Target: a strain normal to the plane of 0.395 % ± 0.090 % for Zr3HfNb2N6 (P3m1), by adjusting the biaxial strain in the (0001) plane. Calculations: PBEsol, the unnamed code. Runs are only possible at the settings -1, -0.5, +0.5 and +1 %.

A first run at -1 % yields 0.887 %. The current result is too high, and a crystal that is stretched in a plane usually gets thinner across it. The search therefore moves to +0.5 % and obtains -0.457 %. The last two runs, joined by a straight line, point to about -0.45 %. The closest setting we can use is -0.5 %, giving 0.450 %. The result lies within the tolerance, and the search ends after three runs.